**Searching crystals of space group P-3m1 for a given minimum direct gap**

The search covers 12 crystals of space group P-3m1. Target: a minimum direct gap of 1.24 eV, within 0.09 eV. Each candidate is calculated in turn, with r2SCAN+rVV10 in the unnamed plane-wave code. The volume per atom of every candidate is known from earlier calculations. It is listed below.

```
candidate,volume per atom (Å³)
Ti3SnPb2O9,12.03
YIn2N3,13.17
La2O3,16.24
Sr3MgNb2O9,12.73
In2SeS,27.95
YGa2N3,11.04
YAl2N3,10.29
Sc4GeTe7,29.45
HfSeS,23.77
Zr2Hf3Se10,25.39
Ba2SrTi3O9,12.37
ScAlCu2O4,11.21
```

Earlier results for crystals of space group P-3m1 show a trend. Those with a larger volume per atom mostly have a smaller minimum direct gap. This guides the choice.

The opening candidate, YIn2N3, yields 1.42 eV. The value lies above the target. A candidate with a larger volume per atom is needed. La2O3, at 16.24 Å³, gives 4.29 eV. La2O3 breaks the rule of thumb. Its result lies further from the target. So the volume per atom is not all that counts. Since the result lies above the target, we turn to a crystal with a larger volume per atom. This is Sc4GeTe7, at 29.45 Å³, and it gives 1.20 eV. This crystal meets the target of 1.24 eV. The search stops.